The question is at which pressure the band gap of WSe2 (P6_3/mmc) comes to 0.710 eV to within 0.006 eV. It is answered by calculations with LDA in FLEUR. Structural relaxation preceded these calculations and was done with PBE+D3(BJ). No setting other than 0, 0.5, 1, 1.5 and 2 GPa can be used in the runs.

Starting at 0 GPa, the calculation yields 0.819 eV. The first run used an end setting of the range and its result was too high, so only settings on one side remain. The next is 0.5 GPa, which gives 0.787 eV. On a linear estimate the target lies at about 1.70 GPa. Of the settings available, 1.5 GPa is nearest. It gives 0.732 eV. A straight line through the last two runs reaches the target at about 1.90 GPa. The nearest available setting is 2 GPa, which gives 0.708 eV. With this result inside the tolerance, the search is concluded.